## Dependence of the strain normal to the plane of BaSr2Ti3O9 (P-3m1) on biaxial strain in the (0001) plane

We sought the biaxial strain in the (0001) plane at which the strain normal to the plane of BaSr2Ti3O9 (P-3m1) reaches 1.19 % within 0.10 %, using MACE-MPA-0 calculations in MACE. Calculations are available only at the following settings: -2, -1, +1 and +2 %.

At -1 %, the calculation gives 0.61 %. It is known that a crystal that is stretched in a plane usually gets thinner across it. As the value so far was too low, the search moved to -2 %, where the result was 1.26 %. This agrees with the target of 1.19 % within the tolerance, and the search ends after two runs. Interpolated between the runs, exactly 1.19 % would be attained at roughly -1.89 %.